## Tuning the transverse strain of RuSi (P2_13) by strain along [111] under uniaxial stress

The strain along [111] under uniaxial stress is sought at which RuSi (P2_13) has a transverse strain of −0.3 %, with a tolerance of 0.1 %. Calculations with PET-OMat-S in UPET decide the question. Calculations are available only at the following settings: -3, -1.5, +1.5 and +3 %.

The first run, at −1.5 %, gives 0.4 %. Present result: too high. Relevant relation: a crystal that is stretched in one direction usually shrinks across it. Next setting: +3 %. Result at +3 %: −0.7 %.

Assuming a straight line through the last two results, the target lies near +1.4 %. The run is made at the closest available setting, +1.5 %, and gives −0.3 %. The deviation from −0.3 % is within the tolerance. The search is complete after three runs.